Search for the share of Ag replaced by Na that brings the lattice parameter b of Ag2GeS3 (Cmc2_1) to 7.5630 Å, within 0.0300 Å. The values are calculated with r2SCAN in VASP 6.6.1. The set of possible settings is fixed. It consists of 0, 25, 50, 75 and 100 %.

First run: 0 %, giving 7.0314 Å. The first run used a setting at one end of the range. Its result was too low. Only settings on one side remain. The next run uses 25 % and gives 7.1695 Å.

From the last two runs, a straight line puts the target at about 96 %. At 100 % the value is 7.7303 Å. By a linear estimate the target lies near 78 %. The nearest setting available is 75 %. Result: 7.5732 Å. The tolerance is met. The search stops here.